**Effective electron mass across crystals that contain indium: a targeted search**

This experiment searches 13 crystals that contain indium for an effective electron mass of 0.37 mₑ, with a tolerance of 0.02 mₑ. The effective electron mass of each candidate is obtained separately with LAK in VASP.

The band gap of each candidate is known from earlier calculations and is listed below.

| candidate | band gap (eV) |
|---|---|
| ScInN2 (P4/mmm) | 1.255 |
| YScInN3 (P3m1) | 1.746 |
| GaIn3N4 (R-3m) | 0.870 |
| Sc4InN5 (I4/m) | 1.510 |
| AlIn3N4 (P3m1) | 0.813 |
| ScInO3 (R3c) | 3.543 |
| YSc2InN4 (P2/m) | 1.437 |
| GaIn3P4 (P-43m) | 1.506 |
| Y3Al2InN6 (P31m) | 1.773 |
| InBN2 (P3m1) | 1.334 |
| In4SbAsP2 (P-42m) | 0.342 |
| Al2InP3 (P3m1) | 2.015 |
| La2ScInO6 (Fm-3m) | 3.053 |

Among crystals that contain indium, earlier calculations indicate that a larger band gap usually goes with a larger effective electron mass, and the search is guided accordingly.

Candidate 1: La2ScInO6. Result: 0.74 mₑ. Above target. Next: GaIn3P4, smaller band gap (1.506 eV). Result: 0.11 mₑ. The last two results, taken on a straight line, point to a band gap of about 2.144 eV. The next candidate is therefore Al2InP3 (2.015 eV), giving 0.37 mₑ. This is the crystal that was sought, and the search ends.